Among 12 selenium-doped crystals, we seek one with a substitution energy of 5.00 eV, allowing a deviation of 0.20 eV. Each candidate is calculated separately with PBEsol, using the unnamed code.

Earlier calculations give the change in volume per atom of each candidate, and these values are listed in the following table.

```
candidate   crystal structure                      defect  change in volume (%)
CsHClF                   Ima2  Se-doped, cell of 32 atoms                  0.03
Sb3Te2                   R-3m  Se-doped, cell of 65 atoms                 -0.39
La2O3                   P-3m1  Se-doped, cell of 45 atoms                  4.21
CdSiP2                  I-42d  Se-doped, cell of 32 atoms                  2.20
CdTe                   P3_121  Se-doped, cell of 24 atoms                 -1.55
Cd2Si2As3P                 C2  Se-doped, cell of 32 atoms                  1.74
Ag2GeS3                Cmc2_1  Se-doped, cell of 48 atoms                  0.51
Mg3BN3               P6_3/mmc  Se-doped, cell of 56 atoms                  3.78
La2CuO4                I4/mmm  Se-doped, cell of 35 atoms                  3.83
GaInP2                     Cm  Se-doped, cell of 36 atoms                  1.15
ZrN                 rock salt  Se-doped, cell of 54 atoms                  2.40
CaMoO4                 I4_1/a  Se-doped, cell of 24 atoms                  8.66
```

Since earlier results for selenium-doped crystals show that those with a larger change in volume per atom mostly also have a higher substitution energy, the change in volume per atom served as a guide in choosing the next candidate.

Calculating Se-doped ZrN first yields a substitution energy of 4.37 eV. Being below the target, this calls for a larger change in volume per atom. The next candidate is therefore Se-doped Mg3BN3, whose change in volume per atom of 3.78 % leads to 1.57 eV. The result for Se-doped Mg3BN3 moved away from the target, against the rule of thumb, which shows that the change in volume per atom is not all that matters. The search continues from here. To bring the value up, the search turns to Se-doped La2O3, which has a larger change in volume per atom of 4.21 %. Its result is 4.91 eV. This crystal is therefore the one the search was looking for, found after three runs.